### Searching crystals of space group Amm2 that contain phosphorus for a chosen volume per atom

Among 9 crystals of space group Amm2 that contain phosphorus, one with a volume per atom of 28.6 Å³, within 0.5 Å³, is wanted. The calculations are done with PBEsol in VASP, candidate by candidate. We already have the mean atomic mass for all candidates, as listed below.

```
candidate	mean atomic mass (u)
AlIn3Sb2P2	85
Al3BP4	27
Al4SbP3	40
Li4P3C2N	16
ScBP2	29
Al3GaP4	34
GaIn3Sb2P2	90
PbPN3	56
Al2InBSb3P	72
```

The choice of candidate is guided by earlier results for crystals of space group Amm2 that contain phosphorus, in which a higher mean atomic mass mostly came with a larger volume per atom.

For Al4SbP3, the first candidate, the calculated volume per atom is 22.5 Å³. Since the result is below the target, we look for a higher mean atomic mass. Al2InBSb3P, at 72 u, gives 24.9 Å³. Too low. The next choice is GaIn3Sb2P2, with a higher mean atomic mass of 90 u, and it yields 28.3 Å³. This crystal is the one we were looking for, so the search ends after three runs.